This part of the data set asks at which biaxial strain in the (0001) plane the bulk modulus of MgCN2 (R-3m) reaches 110.13 GPa, within 1.00 GPa. The answer comes from calculations with PBEsol in Quantum ESPRESSO. Calculations exist at -1.2, 0, +1.2 and +2.4 %. Settings in between were not run.

At 0 %, the first calculation gives 102.40 GPa. Too low so far. A second point is needed to find the direction, and the run at +1.2 % gives 94.82 GPa. From a straight line through the last two points, the target lies at about -1.2 %. The run at -1.2 %, which is closest to that, gives 110.55 GPa. Since this falls within the tolerance, the search is complete.